The question is which of 11 crystals that contain germanium has a maximum zone-centre phonon frequency without LO shift of 108.96 cm⁻¹, within 20.00 cm⁻¹. The maximum zone-centre phonon frequency without LO shift is calculated one candidate at a time with PET-OMat-S in UPET 0.3.1.

Earlier calculations provide one mean nearest-neighbour distance per candidate. The table lists these values.

```
candidate,mean nearest-neighbour distance (Å)
SiGe2 (P3m1),2.4345
Na2PtGeO4 (P-3m1),2.1393
NiSiGe (P6_3/mmc),2.5446
Mo6Si2Ge (P-62m),2.5716
ZnBeGe2N4 (I-4),1.8550
Sc2Ge2Te3Se2 (Cm),2.7433
Mo2GeSnO8 (P4/mmm),2.1573
VW3Si7Ge (Cm),2.6036
MnZnGe (P4/nmm),2.5283
HfMn6Ge2Sn4 (P6/mmm),2.6213
Ac3Ge (P6_3/mmc),3.5069
```

Earlier results for crystals that contain germanium show that those with a larger mean nearest-neighbour distance mostly have a lower maximum zone-centre phonon frequency without LO shift. This trend guides the choice of candidates.

The first candidate is ZnBeGe2N4. Its maximum zone-centre phonon frequency without LO shift comes out as 723.87 cm⁻¹. This is too high. A crystal with a larger mean nearest-neighbour distance is next: Ac3Ge, with 3.5069 Å. It gives 109.24 cm⁻¹. This is the crystal that was looked for. No further candidates need to be checked.